Target electron affinity 2.7 eV, tolerance 0.1 eV, among 10 films with (10-10) faces. Calculations one candidate at a time, PBE in GPAW. Known band gap per candidate, taken from previous calculations:

| candidate | crystal structure | film | band gap (eV) |
|---|---|---|---|
| MgCd2Se3(10-10) | P6_3mc | 11.3 Å | 1.436 |
| ZnS(10-10) | P6_3mc | 4.4 Å | 0.722 |
| SiC(10-10) | wurtzite | 8.0 Å, H-capped | 2.982 |
| MgS(10-10) | P6_3mc | 3.5 Å | 1.148 |
| K2Si2Pb2O7(10-10) | P-3 | 14.9 Å | 3.100 |
| CsInI2(10-10) | P-3m1 | 17.9 Å | 2.454 |
| AlAs(10-10) | wurtzite | 10.5 Å | 1.563 |
| Cd6Te5Se(10-10) | P31m | 13.9 Å | 1.216 |
| ZnTe(10-10) | wurtzite | 3.8 Å | 2.102 |
| ZnSe(10-10) | – | 10 Å, Se at the surface | 1.650 |

For films with (10-10) faces, band gap and electron affinity have mostly moved in opposite directions in earlier results: a larger band gap, a smaller electron affinity. Candidates are picked accordingly. First run on ZnS(10-10): 4.2 eV. The result is too high. The next candidate is ZnTe(10-10), with a larger band gap of 2.102 eV. It gives 3.3 eV. A straight line through the last two results puts the target at a band gap of about 3.022 eV. Nearest among those left: SiC(10-10) (2.982 eV), giving 2.0 eV. The last two results, joined by a straight line, place the target near a band gap of 2.508 eV. Of the remaining candidates, CsInI2(10-10) (2.454 eV) is closest. Result 2.7 eV. This crystal is the one sought. Search complete.